Which pressure gives CoNi4Si10 (I4/m) a lattice parameter a of 8.48 Å? The tolerance is 0.01 Å. Runs with SevenNet-l3i5 in SevenNet settle this. The permitted settings are 0, 2.5, 5 and 10 GPa. Runs at other settings are not possible.

At 0 GPa the result is 8.56 Å.

It is known that pressure usually shortens the lattice parameters. The value reached so far is too high. The next run therefore uses 5 GPa. Its result is 8.48 Å.

This value counts as a match for the target of 8.48 Å. The search ends here.